## Finding the share of N replaced by C at which TaNbN2 (Pmm2) reaches a chosen lattice parameter b

We wish to determine the share of N replaced by C that brings the lattice parameter b of TaNbN2 (Pmm2) to 2.960 Å, to within 0.001 Å. The calculations are made in UPET with PET-MAD-S 1.6. The available settings are limited to 0, 6.25, 12.5 and 25 %, and the answer must be sought among these.

A first calculation is made at 0 %. The result is 2.947 Å. With the first run at an end of the range and its result too low, the remaining candidates lie on one side. 12.5 % is run next and gives 2.960 Å. This is within the tolerance of the target, so the search ends here after two runs.